Here's the question. At what biaxial strain in the (0001) plane does the volume per atom of Si7Ge (R-3m) reach 22.787 Å³, within 0.040 Å³? We answer it with vdW-DF3-opt2 calculations in Quantum ESPRESSO. Runs are possible at 0, +0.8, +1.6 and +2.4 %. That's the full list.

First run: +0.8 %. Result: 22.502 Å³.

Right now we are too low. Here is the physics: stretching a crystal usually gives it more volume. That points to +1.6 %. The result is 22.782 Å³. Close enough to 22.787 Å³. We can stop.